Here the goal is a minimum direct gap of 1.829 eV, to within 0.070 eV, among 9 crystals that contain arsenic. I did the calculations one by one with PBE+D3(BJ) in VASP 6.6.1. From earlier calculations I already had the mean nearest-neighbour distance of each candidate:

| candidate | mean nearest-neighbour distance (Å) |
|---|---|
| AsPS3 (C2/m) | 2.283 |
| Al2SbAs (R3m) | 2.514 |
| BiAsN2F2 (C2/c) | 1.834 |
| SiAsCl (Ima2) | 2.296 |
| Al2AsPO8 (P222) | 1.684 |
| AlAsSe2S2 (P-4) | 2.288 |
| SbAsSe3 (R3m) | 2.736 |
| As2S3 (P-1) | 2.282 |
| TaAsCl8 (P2) | 2.314 |

I chose the next candidate using a trend from earlier results: for crystals that contain arsenic, a larger mean nearest-neighbour distance mostly means a smaller minimum direct gap.

For Al2AsPO8, my first candidate, the minimum direct gap is 3.598 eV.

Since the value is too high, the next choice is As2S3, whose mean nearest-neighbour distance is larger at 2.282 Å. The result is 1.819 eV.

This is the one, and the search ends here.